The question here is at which isotropic strain the pressure of Ta (bcc) reaches 9 GPa, within 1 GPa. Calculations with r2SCAN in the unnamed code are used to answer it. Only the settings -3, -2.5, -2, -1.5, -1 and -0.5 % were available for the runs.

Starting at -3 %, the calculation gives 22 GPa. It is known that compressing the lattice raises the pressure. With the present value too high, the next run therefore uses -2 %, which yields 14 GPa. From a straight line through the last two points, about -1.38 % should reach the target. Running at the nearest setting, -1.5 %, gives 10 GPa. Here the tolerance is met, and the search stops after three runs in total.